Here is a search problem. For Ba4Zr3SnO12 (P4/mmm), at which biaxial strain in the (001) plane does the in-plane stress come to -6.6 GPa within 0.6 GPa? The runs use MACE-MPA-0 in MACE. Keep in mind that results can be obtained for -2, -1, +1 and +2 % only, so those are the settings we can check.

The first run, at -1 %, gives -3.2 GPa. With the result too high, we use a piece of physics: more stretching needs more tensile stress. That puts the next setting at -2 %, and the calculation gives -6.8 GPa. That is within the tolerance of the target, so no further runs are needed.